Screening films that contain palladium for a target surface energy

We look for a crystal among 8 films that contain palladium whose surface energy is 1.92 J/m², to within 0.03 J/m². Each candidate is calculated in turn, using LDA in the unnamed code. The table below gives the mean nearest-neighbour distance of each candidate, taken from earlier calculations.

| candidate | crystal structure | film | mean nearest-neighbour distance (Å) |
|---|---|---|---|
| Co2Ni2Pd(110) | I4mm | 5.3 Å | 2.39 |
| ThPd2Si2(100) | I4/mmm | 6.3 Å | 2.52 |
| PdPtSi2(010) | Pmc2_1 | 17.8 Å | 2.39 |
| NiPdGe2(010) | Pmc2_1 | 11.9 Å | 2.37 |
| NiPdSi2(010) | P2_1/m | 6.7 Å | 2.25 |
| LaPd2As2(100) | I4/mmm | 6.4 Å | 2.58 |
| Pd2Si(10-10) | P-62m | 16.7 Å | 2.40 |
| Co3Pd2PtO6(100) | C2/m | 6.3 Å | 1.81 |

Earlier results indicate a rule for films that contain palladium. Those with a larger mean nearest-neighbour distance mostly show a lower surface energy. The search relies on this rule. The first candidate is Co3Pd2PtO6(100). Its surface energy comes out as 2.50 J/m². This is too high. A crystal with a larger mean nearest-neighbour distance is next: NiPdSi2(010), with 2.25 Å. It gives 1.95 J/m². The tolerance is met by this crystal. The search took two runs in total.